Task: find the strain along [0001] under uniaxial stress at which the band gap of Si5SnC6 (P3m1) reached 1.68 eV, within 0.01 eV. Calculations were run with HSE06@PBE in GPAW. The crystal structures had been relaxed with PBE before these calculations. We could run the calculations at -2, -1, 0, +1 and +2 %, and at no other settings.

The first run, at 0 %, gave 1.79 eV. Since the value was too high and one run gave no direction, the next run was placed at +1 %. Result: 1.75 eV.

A straight line through the last two runs reached the target at about +2.8 %. The nearest available setting was +2 %, which gave 1.68 eV. That met the target within the tolerance. The search was closed after three runs.